Setting the density of AlAs (zinc blende) by variation of pressure

The pressure giving a density of 3.768 g/cm³ ± 0.005 g/cm³ for AlAs (zinc blende) is sought. Runs are made with PBEsol in VASP. The available settings are limited to 0, 0.5, 1, 1.5 and 2 GPa.

The first run is made at 0 GPa. Result: 3.691 g/cm³. The value so far is too low. Since pressure raises the density, the next setting was taken on the side this indicates: 1 GPa, which gave 3.741 g/cm³. By a straight line through the two latest results, the target lies at about 1.54 GPa. The run at 1.5 GPa, nearest to it, gives 3.765 g/cm³. This falls within the tolerance, so no further settings were tried.